# Finding a crystal with a set shear modulus among crystals of three elements

The task is to pick out, from 12 crystals of three elements, a crystal whose shear modulus is 31.16 GPa within 2.00 GPa. Candidates are run one after another with vdW-DF-cx in SIESTA. The candidates and their mean nearest-neighbour distances, known from earlier runs:

| candidate | structure | mean nearest-neighbour distance (Å) |
|---|---|---|
| CdZnS2 | P3m1 | 2.399 |
| BaMgGe | half-Heusler | 3.156 |
| CsSnBr3 | cubic perovskite | 3.162 |
| Al2SbAs | P-4m2 | 2.552 |
| W2MoO9 | Cmmm | 1.909 |
| Cd2I3Cl | R-3m | 2.874 |
| InWO4 | Cmmm | 1.990 |
| Mg2PBr | R3m | 2.527 |
| Cd2AgAu | Heusler | 2.878 |
| Zn2IN | P3m1 | 2.154 |
| Pb2SeS | R-3m | 3.014 |
| In2SbP | P-4m2 | 2.670 |

In earlier results for crystals of three elements, a lower shear modulus was mostly found together with a larger mean nearest-neighbour distance. This steers the choice. Began with BaMgGe and got 9.18 GPa. The value is too low, so the next pick has a smaller mean nearest-neighbour distance. Cd2I3Cl, with 2.874 Å, gives 9.48 GPa. Result below target. Next candidate Al2SbAs, whose mean nearest-neighbour distance of 2.552 Å is smaller. It gives 32.49 GPa. This is the crystal sought (target 31.16 GPa). Search stopped after three runs.